**A target transverse speed of sound among crystals that contain gallium**

Using r2SCAN+rVV10 in VASP, we calculate the transverse speed of sound of 9 crystals that contain gallium one at a time until one comes to 3.689 km/s, within 0.060 km/s. For every candidate we already know the mean atomic mass, given in the following table.

| candidate | mean atomic mass (u) |
|---|---|
| GaInN2 (R-3m) | 53.1 |
| Ga3As2P (I-4m2) | 65.0 |
| Y6AlGaC2 (Fm-3m) | 65.4 |
| AlGa2SbP2 (P3m1) | 58.4 |
| BaGaO2F (P4/mmm) | 51.6 |
| YAlGa2N4 (P2/m) | 38.9 |
| GaIn3As4 (P-43m) | 89.2 |
| GaIn3Sb4 (P-43m) | 112.7 |
| Ga3AsP2 (P3m1) | 57.7 |

For crystals that contain gallium, earlier results suggest that the transverse speed of sound is mostly lower where the mean atomic mass is higher. We let this guide the search. Starting with AlGa2SbP2, we get 3.265 km/s. The result is below the target, so we pick a crystal with a lower mean atomic mass. YAlGa2N4, at 38.9 u, gives 4.260 km/s. A linear estimate from the last two results places the target near a mean atomic mass of 50.1 u. The closest remaining candidate is BaGaO2F, at 51.6 u, which gives 3.649 km/s. With this result inside the tolerance, the search has found its crystal after three runs.